# A target ionisation energy among films with (110) faces

Which of 16 films with (110) faces has an ionisation energy of 6.0 eV, within 0.2 eV? We calculate the ionisation energy with PBE0@PBE in GPAW, one candidate after another. Before these calculations, the crystal structures are relaxed with r2SCAN. Earlier calculations give the band gap of each candidate, as the following table lists.

| candidate | crystal structure | film | band gap (eV) |
|---|---|---|---|
| SiC(110) | zinc blende | 7.7 Å, H-capped | 3.7 |
| SiGeO4(110) | C222_1 | 5.0 Å | 7.1 |
| Al3SbAs2(110) | – | 12 Å, Sb at the surface | 1.7 |
| Cs3AlF6(110) | Fm-3m | 9.8 Å | 7.6 |
| RbBr(110) | rock salt | 7.4 Å | 5.4 |
| AgGaS2(110) | I-42d | 10.0 Å | 3.6 |
| Na3BrCl2(110) | I4/mmm | 8.6 Å | 6.7 |
| HfSnO4(110) | I4_1md | 4.8 Å | 4.8 |
| Na2PtH6(110) | Fm-3m | 10.2 Å | 5.4 |
| ZnF2(110) | rutile | 10.2 Å | 6.4 |
| Rb2Se(110) | antifluorite | 5.7 Å | 3.1 |
| CaSe(110) | rock salt | 12.5 Å | 3.7 |
| Ba2YTaO6(110) | Fm-3m | 6.0 Å | 4.3 |
| SiO2(110) | C222_1 | 13.0 Å | 4.5 |
| KCl(110) | CsCl type | 7.9 Å | 6.2 |
| MgO(110) | rock salt | 6.0 Å | 4.4 |

For films with (110) faces, earlier results link a larger band gap to a mostly higher ionisation energy, and the search relies on this link. We begin with Na3BrCl2(110), which gives 7.8 eV. The result is too high. A smaller band gap points to HfSnO4(110), with 4.8 eV, and the calculation gives 9.4 eV. The rule of thumb fails for HfSnO4(110), whose result moves away from the target. Other factors besides the band gap play a part. We continue with Al3SbAs2(110), whose band gap is smaller at 1.7 eV, because the last result is too high. This yields 5.5 eV. This is too low, so we turn to a crystal with a larger band gap: Rb2Se(110), with 3.1 eV, which gives 4.2 eV. The result for Rb2Se(110) moves away from the target, against the rule of thumb, so the band gap does not decide the matter on its own. To bring the result up, we take a crystal with a larger band gap, namely SiO2(110) at 4.5 eV. Its result is 8.1 eV. This is too high, so we turn to a crystal with a smaller band gap: SiC(110), with 3.7 eV, which gives 6.1 eV. The value lies within the tolerance, so this is the crystal in question and no further candidates need checking.